We determine the strain along [0001] under uniaxial stress at which the uniaxial stress of ZnSiN2 (P3m1) reaches -2.1 GPa to within 0.4 GPa, using PBEsol calculations in Quantum ESPRESSO. The search is restricted to the discrete settings -1, -0.5, +0.5 and +1 %.

The search begins at -1 %, where the value is -3.7 GPa.
The result to date is too low. It is established that more stretching needs more tensile stress, so the search continues with +0.5 %, for which a value of 1.8 GPa is obtained.
A linear estimate based on the last two runs places the target near -0.56 %. The closest setting available is -0.5 %, which yields -1.9 GPa.
This value meets the target within the tolerance, and no further calculations are required.